Which of 14 crystals of space group Fmm2 has a density of 13.26 g/cm³, within 0.30 g/cm³? The density is calculated with PET-OMat-S in UPET 0.3.1, one candidate at a time.

The mean atomic mass, already known, is listed for each candidate:

```
candidate      mean atomic mass (u)
Al2NiCu2Rh3                      69
Si3Sn                            51
Cs2Ag2IBr5                      101
Cs2Cu2IBr5                       92
CdAg2SnTe2Se2                   108
Cs2Au2IBr5                      119
Al2B2PN3                         19
TiTaNbAl9                        47
ZrTa3Si2                        115
Y2Sc4GaInN8                      41
NbW2Mo2                         130
Si2GeSn                          62
TiAlW                            86
Na3VP2Cl2                        32
```

In earlier results for crystals of space group Fmm2, the density is mostly higher where the mean atomic mass is higher. This was taken as a guide for the search among crystals of space group Fmm2. The first candidate is Si2GeSn. Its density comes out as 3.94 g/cm³. The value falls short of the target. A higher mean atomic mass is chosen, that of NbW2Mo2 (130 u), giving 13.22 g/cm³. This crystal is the one sought, and the search ends here.